### Finding a target maximum zone-centre phonon frequency without LO shift among crystals of space group R3m

Here we search 13 crystals of space group R3m for a maximum zone-centre phonon frequency without LO shift of 442.56 cm⁻¹, allowing 20.00 cm⁻¹. The calculations use PET-OMAD-S in UPET 0.3.1 and treat one candidate at a time. The table below summarizes the mean nearest-neighbour distance of each candidate, taken from earlier calculations.

\begin{tabular}{lr}
\hline
candidate & mean nearest-neighbour distance (Å) \\
\hline
Al4As2PN & 2.2202 \\
ZrTi2Ta2Si5 & 2.5415 \\
ZnHgSe2 & 2.4951 \\
MgGeAsP & 2.4176 \\
Zn3Be2TeS4 & 2.2535 \\
V2Ru3Ge2 & 2.4724 \\
Hg5Te2Se3 & 2.6840 \\
ZnCdSeS & 2.3986 \\
SiGe3 & 2.4120 \\
Si3Ge11 & 2.4186 \\
CdRuSbP & 2.3684 \\
Ta4B3 & 2.2420 \\
ZnIn4P4S & 2.4743 \\
\hline
\end{tabular}

In earlier results for crystals of space group R3m, crystals whose mean nearest-neighbour distance is larger mostly have a maximum zone-centre phonon frequency without LO shift that is lower. This gives us a reasonable order in which to try the candidates.

1. Our starting candidate is Ta4B3. Its maximum zone-centre phonon frequency without LO shift turns out to be 660.25 cm⁻¹.
2. This is too high, so we turn to a crystal with a larger mean nearest-neighbour distance: SiGe3, whose mean nearest-neighbour distance is 2.4120 Å. It gives 386.54 cm⁻¹.
3. From a linear estimate based on the last two runs, the target should lie at a mean nearest-neighbour distance near 2.3772 Å. The closest candidate left is CdRuSbP, with 2.3684 Å. Its result is 438.59 cm⁻¹.

The result lies within the tolerance, which makes this the crystal sought. No further candidates need to be checked.